# Which of the crystals of space group Cm has the wanted formation energy

Which of 11 crystals of space group Cm has a formation energy of -2.0808 eV/atom, within 0.0800 eV/atom? The formation energy is calculated for one candidate at a time with PBEsol in VASP. Known from earlier work, the mean nearest-neighbour distance of each candidate is shown below.

| candidate | mean nearest-neighbour distance (Å) |
|---|---|
| LaTi2BiO6 | 2.064 |
| Ga2In4SbAs2P3 | 2.495 |
| MgHfAl4N6 | 1.911 |
| Ti2SnPb3O9 | 2.028 |
| TaAg2Pt2 | 2.732 |
| MgGeO3 | 1.831 |
| In5As4P | 2.603 |
| HfCd2SnO6 | 2.058 |
| Si3Sn2C | 2.159 |
| Mg2SnSe2O2 | 2.116 |
| Al4In2Sb4AsP | 2.600 |

The choice of candidate follows a pattern seen earlier for crystals of space group Cm. Where the mean nearest-neighbour distance is larger, the formation energy is mostly higher as well.

Starting with Al4In2Sb4AsP, we obtain a formation energy of -0.1179 eV/atom. Since the value exceeds the target, Ti2SnPb3O9 follows, with a smaller mean nearest-neighbour distance of 2.028 Å. It yields -2.1031 eV/atom. Its value matches the target of -2.0808 eV/atom within the tolerance, so this is the crystal the search looked for.